### Finding the biaxial strain in the (0001) plane that gives WSeS (P-3m1) a prescribed band gap

The question to be answered is at which biaxial strain in the (0001) plane the band gap of WSeS (P-3m1) reaches 0.269 eV, within 0.005 eV. It is answered by calculations with optB88-vdW in VASP. The crystal structures had been relaxed with PBE+D3(BJ) before these calculations were made. The settings at which a calculation may be performed are restricted to -2, -1, 0, +1 and +2 %.

A starting value of 0.243 eV is obtained at 0 %. As the result lies too low and one run gives no direction, a second calculation is carried out at -2 %. It yields 0.299 eV. Drawing a straight line through the two most recent results places the target at about -0.9 %. The calculation is carried out at -1 %, the setting closest to this, giving 0.271 eV. This is within the tolerance, and the search is ended.